Finding the pressure at which BeTe (zinc blende) has the desired phonon-limited hole mobility at 300 K

At what pressure does the phonon-limited hole mobility at 300 K of BeTe (zinc blende) reach 749.67 cm²/(V s), within 20.00 cm²/(V s)? This is determined by calculations with PBEsol in Quantum ESPRESSO. The mobility also draws on other calculations: HSE06 bands from VASP, and GGA electron–phonon couplings from Quantum ESPRESSO. Runs can be carried out at the following settings only: 0, 2, 4 and 6 GPa.

The first run, at 0 GPa, gives 623.13 cm²/(V s).

The first value, obtained at the extreme setting, falls short of the target. Only one side is left open, and the next run, with 2 GPa, gives 757.09 cm²/(V s).

The target is 749.67 cm²/(V s), and this result falls within the tolerance. The search ends after two runs.